### A target maximum zone-centre phonon frequency without LO shift among crystals that contain lead

The task is to find, among 10 crystals that contain lead, a crystal whose maximum zone-centre phonon frequency without LO shift is 247 cm⁻¹ within 20 cm⁻¹. The calculations use PET-MAD-S 1.6 in UPET 0.3.1. They are done one candidate at a time. The following table lists the volume per atom of the candidates. All values come from earlier calculations.

| candidate | volume per atom (Å³) |
|---|---|
| HgPbTeSe (P3m1) | 37.4 |
| GeSnPb2C2 (Imm2) | 21.7 |
| Pb4Te2SeS (Pmm2) | 31.7 |
| Hg3Pb2Te4Se (Imm2) | 37.3 |
| WPbO5 (Pc) | 13.8 |
| SnPb4SeS4 (I4mm) | 27.1 |
| SnPb6Te7 (R-3m) | 34.8 |
| MgPbS2 (P4/mmm) | 22.9 |
| Si4Ge4PbC (Cm) | 20.2 |
| ZnHg2Pb3Te6 (P3m1) | 39.6 |

The trend holds within crystals that contain lead. Earlier results link a larger volume per atom to a lower maximum zone-centre phonon frequency without LO shift in most cases. So the volume per atom guides the choice.

We calculate GeSnPb2C2 first. Its maximum zone-centre phonon frequency without LO shift is 534 cm⁻¹. We are above the target. We pick a crystal with a larger volume per atom. That is SnPb6Te7, with 34.8 Å³, and it gives 124 cm⁻¹. The linear estimate from the last two results is a volume per atom of about 30.9 Å³. Among the remaining candidates, Pb4Te2SeS is nearest, with 31.7 Å³. The result is 163 cm⁻¹. Below the target, so we move to a smaller volume per atom. SnPb4SeS4 (27.1 Å³) yields 235 cm⁻¹. This is the crystal we wanted. No further candidates are needed.